The task is to find the pressure at which CdSnO2 (P4mm) has a minimum direct gap of 1.256 eV, to within 0.005 eV. The minimum direct gap is calculated with r2SCAN+D3(BJ) in VASP. Calculations can only be carried out at the following settings: 0, 1, 2 and 3 GPa.

At 0 GPa, the first calculation gives 1.228 eV. Next comes 2 GPa, which gives 1.293 eV. It is chosen because the first run, made at the extreme setting, gave a value that was too low, so only settings on the opposite side are left to try. A straight line through the last two runs reaches the target at about 0.9 GPa. The nearest available setting is 1 GPa, which gives 1.257 eV. Since this value lies within the tolerance, no further run is needed.